The aim is to find the thickness of a hydrogen-capped film with (10-10) faces at which the band gap of SiGe (wurtzite) reaches 0.62 eV, within 0.02 eV. Calculations with PBEsol in VASP are used to answer this. Only the settings 6.8, 10.2, 13.6 and 16.9 Å were available for the runs.

We start at 16.9 Å, where the calculation yields 0.55 eV. The opening run sat at one end of the available settings, and the value it produced was too low. The remaining candidates all lie on one side, so 13.6 Å comes next. Its result is 0.62 eV. This is within the tolerance of the target, so the search ends here.